The aim is to identify, among 15 crystals that contain arsenic, one with an elastic constant C12 of 33.1 GPa (within 4.0 GPa), calculating candidates one after another with PET-OMat-S in UPET. Each candidate's mean nearest-neighbour distance has been obtained in earlier calculations. The values are summarised in the following table.

| candidate | structure | mean nearest-neighbour distance (Å) |
|---|---|---|
| Ba2VAsO6 | P4/mmm | 2.15 |
| Sr10As5Br4Cl | R-3m | 3.15 |
| Mn2Cu2AsP | P4mm | 2.35 |
| GaIn4As3N2 | R3m | 2.39 |
| Al2GaAs3 | P-3m1 | 2.66 |
| TiNbAsC | R3m | 2.32 |
| Ga2InAs2P | I-4m2 | 2.49 |
| Al3AsSe3 | R3m | 2.59 |
| LaInAs | I4_1md | 2.94 |
| Al4Ga3As2N5 | R3m | 2.06 |
| Mn3Ru3AsP2 | P-6 | 2.43 |
| VCrAs2 | P-3m1 | 2.51 |
| GaIn3Sb2As2 | R3m | 2.69 |
| In4SbAs2P | P-42m | 2.67 |
| Ce2GaSb4As | I4mm | 3.16 |

Earlier results for crystals that contain arsenic show that those with a larger mean nearest-neighbour distance mostly have a lower elastic constant C12. This trend guided the choice of candidates.

The search opens with TiNbAsC, whose elastic constant C12 comes out at 112.3 GPa.

As the value is above the target, Sr10As5Br4Cl is chosen next for its larger mean nearest-neighbour distance of 3.15 Å, and it gives 16.4 GPa.

A straight line through the last two results puts the target at a mean nearest-neighbour distance of about 3.01 Å. Of the remaining candidates, LaInAs comes nearest (2.94 Å) and gives 26.4 GPa.

A linear estimate from the last two results places the target near a mean nearest-neighbour distance of 2.80 Å, so GaIn3Sb2As2, at 2.69 Å the closest among those left, is calculated next. It yields 28.7 GPa.

Since the value falls short, a candidate with a smaller mean nearest-neighbour distance comes next. That is In4SbAs2P (2.67 Å), which gives 35.4 GPa.

The search thus ends with this crystal, which meets the target within the tolerance.